The question here is at which biaxial strain in the (0001) plane the band gap of Al2SeS (P-6m2) reaches 2.335 eV, to within 0.009 eV. We answer it with G0W0@PBE calculations in VASP. The structures themselves come from an earlier relaxation with PBE+D3(BJ), not from the method used for the properties. Keep in mind that the search is limited to the settings -3.6, -2.4, -1.2 and 0 %, because runs can only be carried out at these.

A first run at 0 % returns 2.208 eV.

We started at the edge of the range of settings. That result was too low, which left only the settings on one side as candidates. Of these, −2.4 % came next, with a result of 2.330 eV.

This result meets the target within the tolerance, so we stopped the search at this point.